Using SCAN in VASP, we work through 10 crystals that contain hafnium, one at a time, in search of a band gap of 5.0 eV within 0.2 eV. The calculations start from crystal structures relaxed with PBEsol.

The mean atomic mass of each candidate is already known and appears in the following table.

| candidate | mean atomic mass (u) |
|---|---|
| Hf4MoN5 (R-3m) | 88 |
| HfNb2Mo2N5 (I4mm) | 63 |
| ZrHf3O8 (P-4m2) | 63 |
| HfZnO3 (R3c) | 58 |
| HfSi (Cmmm) | 103 |
| Hf4Tl2Sn (Cmmm) | 177 |
| HfMoO5 (Pm) | 51 |
| HfSiGeO6 (P2) | 42 |
| HfTiMo2O8 (P2/m) | 46 |
| Hf3VO8 (C2/m) | 60 |

Earlier results establish a rule that holds for crystals that contain hafnium: as the mean atomic mass rises, the band gap mostly falls. This rule steers the search.

For the first candidate, HfNb2Mo2N5, the calculation yields 0.0 eV.

The value falls short of the target, so we move to HfSiGeO6, whose mean atomic mass of 42 u is lower. It gives 5.0 eV.

This crystal meets the target of 5.0 eV, and the search stops.